The target is an in-plane stress of 1.075 GPa for Fe5Ni (R-3m), within 0.200 GPa. The setting to vary is the biaxial strain in the (11-20) plane. Each run uses MEAM in LAMMPS. Only the following settings can be computed: -1.6, -0.8, +0.8 and +1.6 %.

First run: at +1.6 %, the value is 1.466 GPa.

The value so far is too high. We know that more stretching needs more tensile stress. The next setting is therefore −0.8 %. It gives −1.252 GPa.

The results at −0.8 % and +1.6 % bracket the target. We try +0.8 %, which lies in between. The value is 0.944 GPa.

This matches the target of 1.075 GPa within the tolerance. The search ends after three runs.

Between the runs, the value would be exactly 1.075 GPa near +1.001 %.